## Finding a crystal with a given density among crystals that contain aluminium

We want a crystal with a density of 7.238 g/cm³, to within 0.200 g/cm³, from a list of 12 crystals that contain aluminium. The calculations, with PBEsol in Quantum ESPRESSO, go one candidate at a time. The mean atomic mass needs no new calculation, since it is known for every candidate. Here it is.

```
candidate    structure  mean atomic mass (u)
AlIn2SbAs2        Imm2                 88.04
MnAlSbS            R3m                 58.94
AlCoNiPt          Pmmm                 84.92
Al3Ni2Pt          Cmmm                 65.57
LiAl2Cu        Heusler                 31.11
SrAl2SnO6          R32                 35.63
AlBPN           Pmc2_1                 20.69
TiTaAl2           Amm2                 70.70
SrZrAl2O6       P4/mmm                 32.88
Al3GaSb2As2        R3m                 68.00
Sr2NbAlO6       P4/mmm                 39.11
TaAlN2O           Fmmm                 50.39
```

Among crystals that contain aluminium, a higher mean atomic mass has mostly gone together with a higher density in earlier results, and the search makes use of this.

For Al3Ni2Pt, tried first, the density is 8.608 g/cm³. To bring the value down toward the target, we take TaAlN2O, with a lower mean atomic mass of 50.39 u. Its result is 7.081 g/cm³. The value now falls within the accepted range around the target, so this is the crystal the search was after.